Choosing the biaxial strain in the (001) plane that gives Sr2HfRuO6 (I4/m) a wanted mean nearest-neighbour distance

We look for the biaxial strain in the (001) plane at which Sr2HfRuO6 (I4/m) has a mean nearest-neighbour distance of 2.109 Å. A deviation of up to 0.001 Å is accepted. The calculations use PBEsol in VASP. Runs can be carried out at -1, 0, +1 and +2 % and at no other settings.

The search starts at -1 %. The result is 2.099 Å. The last value was too low. It is known that stretching a crystal usually moves its atoms apart. We therefore try +1 %. With this setting the result is 2.117 Å. The last two runs define a straight line. That line meets the target at about +0.1 %. The next run is at the nearest available setting, 0 %, and gives 2.110 Å. That meets the target of 2.109 Å. No further runs are needed.

The table below gives each run in turn. The sequence matches the order of the work.

| strain (%) | mean nearest-neighbour distance (Å) |
|---|---|
| -1 | 2.099 |
| 1 | 2.117 |
| 0 | 2.110 |